Minimum direct gap of Mg3SeS2 (P-3m1) versus biaxial strain in the (11-20) plane: search for a target value

We search for the biaxial strain in the (11-20) plane that brings the minimum direct gap of Mg3SeS2 (P-3m1) to 2.73 eV, within 0.02 eV, using PW91 calculations in FLEUR MaX-R8.1. All structures had been relaxed with LDA before these calculations. Calculations are available only at -2, -1, 0, +1 and +2 %.

Starting at 0 %, the result is 3.10 eV.
The value is too high. With a single run the direction is unclear, so a second run is made at +2 %. It gives 2.72 eV.
With the target of 2.73 eV met within tolerance, no further run is needed. The search took two runs.
An interpolation between runs gives about +1.95 % for exactly 2.73 eV.